Finding the strain along [010] under uniaxial stress at which Ba4NbSbS8 (C2/m) reaches a wanted transverse strain

This search targets a transverse strain of 0.27 % (within 0.05 %) for Ba4NbSbS8 (C2/m), varying the strain along [010] under uniaxial stress. All runs use SevenNet-l3i5 in SevenNet. Runs can be performed at -2.4, -1.2, +1.2 and +2.4 %, but not at any intermediate setting.

At +1.2 %, the first result is -0.24 %. Given that a crystal that is stretched in one direction usually shrinks across it, we step from a result that is too low to -1.2 %. There we find 0.25 %. The result falls within the tolerance, and no further runs are needed.